### The density of RbN3 (P4/mmm) as a function of pressure

At which pressure the density of RbN3 (P4/mmm) reaches 3.629 g/cm³, within 0.040 g/cm³, is determined below by a series of SCAN calculations in GPAW 26.7.0. The available runs are restricted to the settings 0, 4, 8 and 12 GPa.

A first calculation at 0 GPa gives 2.778 g/cm³.

The last value was too low. Because pressure raises the density, the search continued at 4 GPa, where the value is 3.171 g/cm³.

A straight line through the last two runs reaches the target at about 8.7 GPa. The nearest available setting is 8 GPa, which gives 3.434 g/cm³.

From the last two runs, a linear estimate puts the target at approximately 11.0 GPa. The next run is therefore at 12 GPa, the nearest setting available, and gives 3.652 g/cm³.

The value is within the tolerance of the target, so the search stops here, after four runs in total.

The runs described above are listed below in the order in which they were performed.

| pressure (GPa) | density (g/cm³) |
|---|---|
| 0 | 2.778 |
| 4 | 3.171 |
| 8 | 3.434 |
| 12 | 3.652 |